### Tuning the strain normal to the plane of Ba2TiSnO6 (P4/mmm) by changing the biaxial strain in the (001) plane

The task was to find the biaxial strain in the (001) plane that brought the strain normal to the plane of Ba2TiSnO6 (P4/mmm) to 1.51 %, within 0.10 %. Each run was a rigid-ion Morse calculation done in LAMMPS. We could only run calculations at -1.5, -0.75, +0.75 and +1.5 %, so we limited the search to these settings.

We started at -0.75 % and got 0.70 %. At this point the value was too low. We knew that a crystal that is stretched in a plane usually gets thinner across it, so we chose -1.5 % as the next setting, on the side that this pointed to. It gave 1.44 %. The value lay within the tolerance, and the search was complete after two runs.